## The pressure needed for a chosen Poisson's ratio in Si (diamond)

The question is at which pressure the Poisson's ratio of Si (diamond) reaches 0.243, within 0.001. We answer it with PBEsol calculations in Quantum ESPRESSO. Only 0, 0.5, 1 and 1.5 GPa are possible settings for a run here.

Run one, at 1 GPa: 0.239. That is too low. One run does not tell us which way to go, so we try 1.5 GPa next and get 0.243. That is inside the tolerance. No further runs are needed.